At which biaxial strain in the (001) plane does the volume per atom of VRh2Sn (I4/mmm) come to 15.021 Å³? We accept results within 0.010 Å³. The calculations use PBEsol in SIESTA 5.4.2. The runs are limited to -0.5, 0, +0.5 and +1 %.

We start at 0 %. The result is 14.948 Å³.

The value so far is too low. We know that stretching a crystal usually gives it more volume. So the next run used +0.5 %. It gave 15.021 Å³. So the target of 15.021 Å³ is met within the tolerance. It took two runs.